We want to find the biaxial strain in the (11-20) plane at which Al3Cu (R-3m) has a volume per atom of 15.26 Å³, to within 0.01 Å³. The calculations are done with PBE in VASP. No settings other than 0, +0.5, +1 and +1.5 % can be used for a run.

At 0 %, the first calculation gives 15.19 Å³. Known from physics: stretching a crystal usually gives it more volume. With the current value too low, the search moves to +1 % and obtains 15.35 Å³. Drawing a straight line through the last two results, we expect the target near +0.44 %. The closest setting we can use is +0.5 %. It gives 15.26 Å³. That is close enough to the target, and no further run is needed.